**Finding a target surface energy among films with (10-10) faces**

We are looking among 11 films with (10-10) faces for one with a surface energy of 2.541 J/m², give or take 0.080 J/m². Candidates are calculated one by one with LDA in CP2K. Earlier calculations give the following mean nearest-neighbour distance for each candidate.

```
candidate         crystal structure    film  mean nearest-neighbour distance (Å)
Cs2ZrF6(10-10)                P-3m1  10.7 Å                               2.2023
AlP(10-10)                 wurtzite  16.7 Å                               2.3211
InN(10-10)                 wurtzite  12.2 Å                               2.0992
VMoN2(10-10)                  P-3m1   9.6 Å                               2.0108
Na3Bi(10-10)               P6_3/mmc   4.7 Å                               2.8533
AlGaCu2O4(10-10)              P-3m1   5.0 Å                               1.8381
CdS(10-10)                NiAs type  13.2 Å                               2.6684
ZrN(10-10)                NiAs type  11.0 Å                               2.2192
NiCuSb2(10-10)                P-3m1  10.5 Å                               2.5007
Al2Ni(10-10)                  P-3m1  12.0 Å                               2.3641
AlN(10-10)                 wurtzite  10.8 Å                               1.8200
```

Earlier results for films with (10-10) faces show that a larger mean nearest-neighbour distance mostly goes with a lower surface energy. We use that to guide the choice.

1. Our first run is on InN(10-10), which gives 1.508 J/m².
2. Below target, so on to AlN(10-10), where the mean nearest-neighbour distance is smaller (1.8200 Å). It gives 2.491 J/m².

This is the crystal we were looking for, so the search stops after two runs.